For BeS (zinc blende), the share of Be replaced by Zn giving a mean nearest-neighbour distance of 2.355 Å within 0.010 Å is located by calculations with PBE+U in Quantum ESPRESSO. Calculations are available only at the following settings: 0, 25, 50, 75 and 100 %.

Starting at 25 %, the calculation returns 2.158 Å.

Too low so far. The direction cannot be inferred from a single run, so the next run is at 50 %, with a result of 2.195 Å.

The direction was correct but the step too small. Continuing to 100 % gives 2.362 Å.

This is within the tolerance, and the search was stopped after three runs.

Interpolation between the runs gives about 97.9 % as the setting for exactly 2.355 Å.